Which of 9 crystals that contain sulfur has a minimum direct gap of 1.157 eV, to within 0.020 eV? To answer this, the minimum direct gap is calculated candidate by candidate with r2SCAN+rVV10, using VASP. The table below gives, for each candidate, the formation energy obtained in earlier calculations.

```
candidate	formation energy (eV/atom)
W2SeS3 (P3m1)	-0.8712
GaGe2BiS5 (P3m1)	-0.3796
MgHgS2 (R3m)	-0.8038
GeSnTeS (R3m)	-0.2440
Mo4TeSe3S4 (Pm)	-0.8408
Mo2Te3S (Cm)	-0.4613
Zr3HfS8 (P-4m2)	-1.6414
Cd4Te3S (Cm)	-0.5533
HfPtS4 (P2/m)	-1.1127
```

The choice of candidate follows a trend seen in earlier results for crystals that contain sulfur: where the formation energy is higher, the minimum direct gap is mostly smaller.

The search starts with Cd4Te3S, whose minimum direct gap is calculated to be 0.795 eV.

To raise the value toward the target, a crystal with a lower formation energy is chosen next: HfPtS4, at -1.1127 eV/atom, which gives 1.196 eV.

Because the last result is too high, we move to Mo4TeSe3S4, whose formation energy of -0.8408 eV/atom is higher. The calculation yields 1.294 eV.

For Mo4TeSe3S4 the result departs from the target instead of approaching it, so the formation energy cannot be all that matters. The search goes on from here. Since the result lies above the target, we turn to a crystal with a higher formation energy, namely MgHgS2 at -0.8038 eV/atom. It gives 1.139 eV.

Since the value falls inside the tolerance, the search ends here with this crystal as the one sought.